**Finding the pressure that gives La2SO2 (P-3m1) a chosen basal-plane lattice thermal conductivity at 300 K**

We look for the pressure that gives La2SO2 (P-3m1) a basal-plane lattice thermal conductivity at 300 K of 12.4 W/(m K), within 0.5 W/(m K), using PBEsol calculations in Quantum ESPRESSO 7.5. The available runs cover 0, 2, 4, 6 and 8 GPa and nothing in between.

At 4 GPa, the first calculation yields 17.4 W/(m K). The value is above the target. One point gives no direction, so we try 6 GPa next and get 19.9 W/(m K). A linear estimate based on the last two runs lands at about 0.0 GPa, so the next run uses 0 GPa, the nearest available setting. It gives 12.6 W/(m K). The value meets the target of 12.4 W/(m K) within the tolerance. The search is complete after three runs.